To find the biaxial strain in its plane that gives WPCl (single layer) a band gap of 0.85 eV (within 0.01 eV), I ran VASP with PBEsol at several settings. We can only run it at 0, +1, +2 and +4 %.

First I tried +4 %. The result was 0.64 eV.

The value from the first run was too low, and that run already used an extreme setting. So the search can only go one way. +2 % comes next and gives 0.77 eV.

A linear estimate from the last two runs puts the target near +0.8 %. I used +1 %, the closest setting available. The result was 0.82 eV.

Drawing a straight line through the last two points gives about +0.4 %. The closest I could run was 0 %, which gave 0.85 eV.

This lies within the tolerance of the target. The search took four runs.